The search covers 16 sheets that contain iodine, looking for an ionisation energy of 6.700 eV give or take 0.060 eV. Each candidate is calculated in turn, with r2SCAN+rVV10 in VASP 6.6.1. Crystal structures were relaxed with PBE+D3(BJ) before these calculations. Earlier calculations give the band gap of each candidate, as listed below.

| candidate | form | band gap (eV) |
|---|---|---|
| BiIO | 3 layers | 1.87 |
| SnPbI6 | single layer | 0.97 |
| SbAsI6 | single layer | 2.27 |
| BiI3 | single layer | 2.89 |
| CdGeI4 | 3 layers | 2.18 |
| BiSbSe2I2 | 2 layers | 1.63 |
| PbI2 | 3 layers | 2.69 |
| NbIBrO | single layer | 1.15 |
| AuI | 3 layers | 1.63 |
| InAgI4 | single layer | 0.99 |
| CrI2 | single layer | 0.51 |
| NaGeI3 | 2 layers | 2.86 |
| Sb2S2IBr | single layer | 2.08 |
| AgI | 3 layers | 1.85 |
| CdI2 | single layer | 2.85 |
| Li4I2O | single layer | 5.17 |

In earlier results for sheets that contain iodine, the ionisation energy was mostly higher where the band gap was larger. This rule, limited to sheets that contain iodine, informs the selection.

1. For NbIBrO, the first candidate, the ionisation energy is 5.638 eV.
2. Too low. The next candidate should have a larger band gap, so BiI3 (2.89 eV) is tried. It gives 6.738 eV.

This is the crystal that was looked for, so the search ends here.